The aim is to find, among 12 crystals that contain tin, one with a volume per atom of 14.603 Å³ (tolerance 0.900 Å³). Each candidate is calculated in turn with RPBE in SIESTA 5.4.2.

Each candidate with its known mean atomic mass:

<table>
<tr><th>candidate</th><th>structure</th><th>mean atomic mass (u)</th></tr>
<tr><td>Sn4PbTe5</td><td>I4/mmm</td><td>132.00</td></tr>
<tr><td>TiSi2SnO8</td><td>Pmmm</td><td>29.23</td></tr>
<tr><td>HfSi2SnO8</td><td>Immm</td><td>40.11</td></tr>
<tr><td>Si2GeSnO8</td><td>Pmmm</td><td>31.29</td></tr>
<tr><td>HfSnO4</td><td>P-4m2</td><td>60.20</td></tr>
<tr><td>Ge2SnPb</td><td>P-4m2</td><td>117.79</td></tr>
<tr><td>Si3Sn</td><td>R3m</td><td>50.74</td></tr>
<tr><td>ZrTiSn2O6</td><td>Amm2</td><td>47.25</td></tr>
<tr><td>CuAg2Sn</td><td>Pmmn</td><td>99.50</td></tr>
<tr><td>Ni3SnPbS2</td><td>R-3m</td><td>80.87</td></tr>
<tr><td>SnO2</td><td>I-42d</td><td>50.24</td></tr>
<tr><td>Si2SnO6</td><td>C2</td><td>30.10</td></tr>
</table>

Earlier results show that, for crystals that contain tin, the volume per atom is mostly larger when the mean atomic mass is higher. This guides which candidate comes next.

1. The first candidate is TiSi2SnO8, with a volume per atom of 10.210 Å³.
2. Too low. Next is SnO2, with the higher mean atomic mass of 50.24 u, giving 22.933 Å³.
3. A straight line through the last two results puts the target at a mean atomic mass of about 36.48 u. Closest among those left is HfSi2SnO8 (40.11 u), which gives 10.604 Å³.
4. From a straight line through the last two points, the mean atomic mass should be near 43.40 u. We choose ZrTiSn2O6, with 47.25 u, and obtain 15.366 Å³.

That is within tolerance. This crystal is the one looked for, and the search ends.